We have 8 crystals of space group P3m1 that contain selenium and want one whose mean nearest-neighbour distance is 2.615 Å, give or take 0.005 Å. The mean nearest-neighbour distance is calculated with AM05 in SIESTA 5.4.2, one candidate at a time. Here is the mean atomic mass of each candidate, which we already know:

| candidate | mean atomic mass (u) |
|---|---|
| Cd4Se3S | 89.83 |
| AgSbSe2 | 96.89 |
| Hg4Se3S | 133.92 |
| ZnHgPbSe3 | 118.35 |
| Zn4Se3S | 66.31 |
| CuSbSe2 | 85.81 |
| MgZnSe2 | 61.91 |
| MgZn3Te2Se2 | 79.20 |

Among crystals of space group P3m1 that contain selenium, a higher mean atomic mass has mostly gone with a larger mean nearest-neighbour distance in earlier results, so that is our guide here.

The search opens with Cd4Se3S. Its mean nearest-neighbour distance is 2.606 Å. That is too low, so we moved to a crystal with a higher mean atomic mass: AgSbSe2, at 96.89 u. It gives 2.617 Å. So this is the crystal we were looking for, and the search ends after two runs.